Adjusting the pressure to obtain the required volume per atom in LiAl (Fd-3m)

This section determines, by rSCAN calculations in GPAW 26.7.0, the pressure that brings the volume per atom of LiAl (Fd-3m) to 14.2 Å³ with a tolerance of 0.1 Å³. The available runs are restricted to 0, 2.5, 5 and 7.5 GPa.

The search begins at 0 GPa, where the value is 16.0 Å³. The value so far is too high. Since pressure lowers the volume per atom, the next setting lies on the side this indicates, and 2.5 GPa gives 15.3 Å³. The last two points, joined by a straight line, meet the target at around 6.4 GPa. Taking the nearest available setting, 7.5 GPa, the result is 14.2 Å³. This is within tolerance of the target, so the search ends here.